We sought the pressure at which the lattice parameter b of H5C9SClO (P-1) reaches 8.759 Å, within 0.030 Å, using PET-MAD-S 1.6+D3(BJ) calculations in UPET. Runs can be carried out only at 0, 2, 4 and 8 GPa, with no intermediate settings.

A first calculation at 4 GPa gives a value of 8.361 Å. So far the value is too low. It is known that pressure usually shortens the lattice parameters, and the search therefore continues with 0 GPa, for which we obtain 8.774 Å. With this result inside the tolerance, the search stops, having taken two runs in total.